### Tuning the band gap of CdSe (wurtzite) through the uniaxial strain along z

The task was to set the uniaxial strain along z so that CdSe (wurtzite) had a band gap of 0.49 eV, within 0.01 eV. Calculations with LDA in the unnamed plane-wave code answered it. We could run the calculations at -3, -2.4, -1.2, -0.6 and 0 % and at no other settings.

A first run at 0 % came out at 0.46 eV. The first run had used the setting at one end of the range. Its result was too low. Only settings on one side were left. The next was −0.6 %. It gave 0.49 eV. The target was 0.49 eV, and this result fell within the tolerance. The search ended.